Among crystals that contain cadmium: a crystal with a specified shear modulus

Calculations with MACE-MPA-0 in MACE are run on one candidate at a time to find which of 13 crystals that contain cadmium has a shear modulus of 18 GPa, within 2 GPa.

Below is the mean nearest-neighbour distance of each candidate, taken from earlier calculations.

```
candidate      structure  mean nearest-neighbour distance (Å)
V3Cd8Pd           P4/mmm                                2.958
Al2In2CdHgO8          Pm                                2.020
MgZn2Cd2Te5          R3m                                2.765
Mn3Cd2Re3Ge4        Cmmm                                2.591
MgCd3Se2S2          Cmm2                                2.557
ZnCdSe2            I-42d                                2.546
CdSiGeSnO7            P1                                1.774
CdAgAsO4            Cmcm                                1.888
MgZnCd2Hg2Te6         C2                                2.799
Zn6Cd2Se3S5         P3m1                                2.416
AlInCd2O5       P6_3/mmc                                2.067
Mg2Zn3CdS6          P3m1                                2.399
Li2Mn3CdO8          R-3m                                1.939
```

Earlier results suggest that, within crystals that contain cadmium, the shear modulus is mostly lower where the mean nearest-neighbour distance is larger. This informs the next choice.

A first calculation, for Al2In2CdHgO8, gives 37 GPa. The last result is too high, so a crystal with a larger mean nearest-neighbour distance comes next: ZnCdSe2, at 2.546 Å. It gives 18 GPa. The result is close enough to the target, and the search among crystals stops here.